Search of crystals of space group R3m for a specified value of elastic constant C12

Calculations with PET-OMAD-S in UPET 0.3.1 are carried out on 12 crystals of space group R3m, one at a time, to find one with an elastic constant C12 of 145.47 GPa, within 5.00 GPa.

The following table gives the mean nearest-neighbour distance of each candidate, taken from previous calculations.

| candidate | mean nearest-neighbour distance (Å) |
|---|---|
| VWCN | 2.06 |
| Ga2In2AsN3 | 2.06 |
| Zn2SeS | 2.35 |
| Mg2Cd6Se5S3 | 2.74 |
| Si4SnC5 | 1.91 |
| Cd4Hg4Te3Se4S | 2.64 |
| Zn2TeSe | 2.49 |
| Ga4InSb3As2 | 2.57 |
| K4ZnAsP | 2.84 |
| Al8AsP7 | 2.37 |
| Zr2HfNb2N5 | 2.22 |
| AgPtRh3 | 2.68 |

Among crystals of space group R3m, a larger mean nearest-neighbour distance has mostly been found together with a lower elastic constant C12 in earlier results, and the search is directed accordingly.

For VWCN, the first crystal considered, the calculation gives 225.95 GPa.

The value lies above the target. The search therefore moves to Al8AsP7, whose mean nearest-neighbour distance of 2.37 Å is larger, and obtains 53.28 GPa.

A linear estimate from the two most recent results puts the target near a mean nearest-neighbour distance of 2.20 Å. The nearest remaining candidate is Zr2HfNb2N5 (2.22 Å), which yields 142.84 GPa.

This is the crystal that was sought, and the search concludes here.